At which pressure does the band gap of WMoTeSe3 (P3m1) come to 0.96 eV, within 0.01 eV? Calculations with HSE06@PBE in GPAW 26.7.0 are used to answer this. Relaxation of the crystal structures had been done beforehand with PBE+D3(BJ). Only the settings 0, 1.5, 3 and 4.5 GPa were available for the runs.

At 4.5 GPa, the first run yields 0.82 eV. A value below the target came from the very first run, which used an extreme setting. Only the settings on the opposite side are left, and 3 GPa is tried next, giving 0.89 eV. Drawing a straight line through the last two results puts the target at about 1.5 GPa. Of the available settings, 1.5 GPa is nearest, and it gives 0.96 eV. That result lies close enough to 0.96 eV, so no further run is needed.